To find the biaxial strain in the (0001) plane at which Y2CdP2Br2 (R3m) has a band gap of 1.222 eV (within 0.004 eV), I ran a series of HSE06 calculations with VASP. These calculations start from structures that had already been relaxed with r2SCAN. The choice is restricted to -1.5, -0.75, 0, +0.75 and +1.5 %, since those are the only settings at which runs can be made.

The search begins at 0 %, which gives 1.187 eV. That is lower than wanted. To find out in which direction to move, a second run was done at -1.5 %, with the result 1.134 eV. Drawing a straight line through the two most recent points puts the target near +0.99 %, so the next run is at +0.75 %, the closest setting available, and it yields 1.209 eV. The last step went the right way but not far enough, so the next run is further on at +1.5 %, giving 1.223 eV. That falls within the tolerance, so no further runs are needed.

Here is the full list of runs, in the same order as I went through them above.

| strain (%) | band gap (eV) |
|---|---|
| 0 | 1.187 |
| -1.5 | 1.134 |
| 0.75 | 1.209 |
| 1.5 | 1.223 |